### Pressure and the lattice thermal conductivity at 300 K of K3IO (Pm-3m)

For K3IO (Pm-3m), the question was at which pressure its lattice thermal conductivity at 300 K would equal 1.06 W/(m K), within 0.06 W/(m K). It was answered with PBEsol calculations run in VASP. Runs were possible only at 0, 2, 4 and 6 GPa.

The first run, at 4 GPa, gave 1.49 W/(m K).

The value exceeded the target, and one run alone gave no direction. A run at 6 GPa followed and gave 1.91 W/(m K).

A straight line through the last two runs reached the target at about 2.0 GPa. The nearest available setting was 2 GPa, which gave 1.07 W/(m K).

This met the target within the tolerance. In all, three runs were made.